At which biaxial strain in the (10-10) plane does the band gap of La2SeO2 (P-3m1) come to 2.301 eV? The tolerance is 0.005 eV. Runs are done with PBEsol in VASP. The available settings are -0.5, 0, +0.5 and +1 %. No others can be run.

The first run is at 0 %. It gives 2.344 eV. This is too high. One run does not show which way to go, so a second run is made at +1 %. It gives 2.252 eV. Drawing a straight line through the two latest runs points to about +0.47 %. So the next run is at +0.5 %, which gives 2.299 eV. This is within the tolerance. The search ends here.

Below is the full list of runs, kept in the order they were made.

```
strain (%)  band gap (eV)
0                   2.344
1                   2.252
0.5                 2.299
```